This entry seeks the strain along [001] under uniaxial stress at which AlP (zinc blende) has a volume per atom of 20.53 Å³. A deviation of 0.02 Å³ is accepted. The runs use PBEsol in VASP. Each run must use one of the settings -1.5, 0, +1.5 and +3 %.

The search starts at 0 %. The value there is 20.47 Å³. The value so far is too low. It is known that stretching a crystal usually gives it more volume. The next setting is chosen on the side this points to. That setting is +3 %. It gives 20.67 Å³. A straight line through the two latest points reaches the target at roughly +0.9 %. The setting +1.5 % comes closest. The run there gives 20.57 Å³. No available setting meets the target of 20.53 Å³. The two neighbouring settings 0 % and +1.5 % bracket it. Both results fall outside the tolerance. The nearest is +1.5 %, which gives 20.57 Å³. Linear interpolation puts the target near +0.9 %.